**Screening sheets that contain hafnium for a given ionisation energy**

Target: an ionisation energy of 4.6 eV, within 0.1 eV. Candidates: 8 sheets that contain hafnium. Each is calculated in turn with PBE in VASP.

Earlier calculations give the mean nearest-neighbour distance of each candidate:

```
candidate   mean nearest-neighbour distance (Å)
HfSnSeS3                                   2.58
Hf2TiSnS8                                  2.50
Zr2HfS6                                    2.56
Hf2SeS3                                    2.57
Hf3SeS5                                    2.56
HfTiGe2Te8                                 2.74
ZrHf2SeS5                                  2.56
Hf3TeSe4S                                  2.64
```

For sheets that contain hafnium, earlier results indicate that the ionisation energy is mostly lower where the mean nearest-neighbour distance is larger. The search uses this to decide which candidate to try.

Run 1 is Hf3TeSe4S. Its ionisation energy comes out as 5.4 eV. Above the target. A larger mean nearest-neighbour distance is needed, so HfTiGe2Te8 comes next, with 2.74 Å. Its result is 4.6 eV. This crystal meets the target. Done.